Which of 15 crystals of two elements has a maximum zone-centre phonon frequency without LO shift of 865.75 cm⁻¹, within 30.00 cm⁻¹? We calculate the maximum zone-centre phonon frequency without LO shift for one candidate at a time, with r2SCAN in VASP 6.6.1. Here is the mean nearest-neighbour distance of each candidate, as found in earlier calculations.

| candidate | structure | mean nearest-neighbour distance (Å) |
|---|---|---|
| TeO3 | R-3c | 1.914 |
| GaNi3 | Cu3Au type | 2.503 |
| PdAs2 | Pa-3 | 2.454 |
| MnRu | CsCl type | 2.595 |
| AlB2 | P6/mmm | 1.944 |
| CuS | P4_2/mmc | 2.286 |
| GaFe3 | Cu3Au type | 2.574 |
| GePb | zinc blende | 2.754 |
| BaSi2 | P4_132 | 2.765 |
| PtRu | R-3m | 2.729 |
| V2N | CdI2 type | 1.995 |
| Zr2Ag | I4/mmm | 3.024 |
| TaO2 | P4_2/mnm | 2.006 |
| TlF | rock salt | 2.780 |
| ThBi | CsCl type | 3.412 |

Earlier results show a rule for crystals of two elements: if the mean nearest-neighbour distance is larger, the maximum zone-centre phonon frequency without LO shift is mostly lower. The choice follows this rule.

First comes GaNi3: 288.33 cm⁻¹.

Too low. We pick a crystal with a smaller mean nearest-neighbour distance, TeO3 (1.914 Å), and get 859.80 cm⁻¹.

That matches 865.75 cm⁻¹ closely enough, and we have found our crystal.